Electron affinity screening of films that contain oxygen

Goal: pick, from 12 films that contain oxygen, a crystal with an electron affinity of 1.65 eV within 0.10 eV. The electron affinity comes from WC runs in Quantum ESPRESSO, one candidate at a time. A prior PBE relaxation fixes the structures used here.

The following table gives the band gap of the candidates, taken from earlier calculations.

| candidate | crystal structure | film | band gap (eV) |
|---|---|---|---|
| Lu2SeO2(0001) | – | 12 Å, Se at the surface | 0.995 |
| TiO2(110) | I4_1/amd | 4.0 Å | 1.849 |
| MgO(001) | rock salt | 17.0 Å | 3.659 |
| AlPO4(001) | P2_1 | 9.0 Å | 3.732 |
| Zr3Sn2O10(100) | – | 9 Å, Sn at the surface | 0.577 |
| ZrTiO4(010) | P2_12_12 | 10.3 Å | 2.923 |
| Zr3Hf2O10(100) | – | 9 Å, Hf at the surface | 3.096 |
| Zr3Ti2O10(100) | – | 9 Å, Ti at the surface | 1.686 |
| Y2Si2O7(110) | – | 11 Å, O at the surface | 4.223 |
| ZrO2(100) | – | 9 Å, Zr at the surface | 2.902 |
| NaInO2(10-10) | R-3m | 5.7 Å | 0.699 |
| GeO2(100) | rutile | 4.5 Å | 2.431 |

For films that contain oxygen, earlier results link a larger band gap to a smaller electron affinity in most cases, and the search follows this trend.

First, NaInO2(10-10) yields 5.06 eV.

To bring the value down, we pick a crystal with a larger band gap, MgO(001) at 3.659 eV. It gives 1.60 eV.

This crystal satisfies the target of 1.65 eV within the tolerance, and the search closes after two runs.